We searched for the pressure at which the volume per atom of ZnSnO3 (R32) equals 11.12 Å³ to within 0.04 Å³. All runs used rigid-ion Morse as implemented in LAMMPS 22 Jul 2025. Runs can be performed at 0, 5, 10 and 15 GPa, and at no other setting.

We started at 5 GPa and obtained 10.83 Å³. So far the result is too low. It is known that pressure lowers the volume per atom. The search therefore moves to 0 GPa. There the value is 11.14 Å³. This meets the tolerance. In total, the search required two runs. An interpolation between the runs places the exact value of 11.12 Å³ at about 0.32 GPa.